# Finding the biaxial strain in the (001) plane that gives La2S3 (Pnma) the right mean nearest-neighbour distance

Calculations with LDA in GPAW are used to track down the biaxial strain in the (001) plane at which the mean nearest-neighbour distance of La2S3 (Pnma) comes to 2.859 Å, allowing a margin of 0.001 Å. Because runs can only be performed at 0, +0.5, +1 and +1.5 %, the question comes down to choosing among these settings.

The first run, at 0 %, gives 2.844 Å. So far the result is too low. Physics offers a guide here: stretching a crystal usually moves its atoms apart. Following that hint, the next run uses +0.5 % and yields 2.850 Å. Since the last step was on course but too small, the next run is placed further along, at +1.5 %, and yields 2.860 Å. The result sits close enough to the target to count as a hit, and the search finishes after three runs. Judging by interpolation between the runs, exactly 2.859 Å lies at around +1.400 %.